# Finding the pressure that gives InN (rock salt) a chosen volume per atom

This page records a search for the pressure at which the volume per atom of InN (rock salt) comes to 12.840 Å³, with a tolerance of 0.040 Å³. All runs use SevenNet-0 in SevenNet. We can run calculations at 0, 3, 6 and 12 GPa and at no other settings.

Starting at 0 GPa, the result is 13.069 Å³.

The value so far is too high. Since pressure lowers the volume per atom, the next run moves to 3 GPa, which gives 12.839 Å³.

That is within the tolerance, and the search is complete.